The maximum zone-centre phonon frequency without LO shift as a selection criterion for crystals with the rock-salt structure

Out of 12 crystals with the rock-salt structure we seek one whose maximum zone-centre phonon frequency without LO shift is 181 cm⁻¹ to within 10 cm⁻¹, computing the maximum zone-centre phonon frequency without LO shift for one candidate at a time with PBE in VASP.

The following values of mean nearest-neighbour distance come from earlier calculations on the candidates.

```
candidate,mean nearest-neighbour distance (Å)
YbSe,2.9521
EuTe,3.2604
TmN,2.4128
TbN,2.4543
NdS,2.8912
CdS,2.7503
CoH,1.8499
LuSe,2.8155
ZnTe,2.8856
CsBr,3.6968
LaO,2.5796
BaTe,3.5320
```

Earlier results for crystals with the rock-salt structure show that those with a larger mean nearest-neighbour distance mostly have a lower maximum zone-centre phonon frequency without LO shift. This guides the choice of the next candidate.

1. We start with EuTe. Its maximum zone-centre phonon frequency without LO shift comes out as 112 cm⁻¹.
2. The result lies below the target, which points to a smaller mean nearest-neighbour distance. The next candidate is YbSe, with 2.9521 Å, and it gives 126 cm⁻¹.
3. Since the value is too low, the next crystal should have a smaller mean nearest-neighbour distance. The choice is LuSe, at 2.8155 Å, and it yields 181 cm⁻¹.

LuSe is the crystal sought, with a value of 181 cm⁻¹ against a target of 181 cm⁻¹, found after three runs.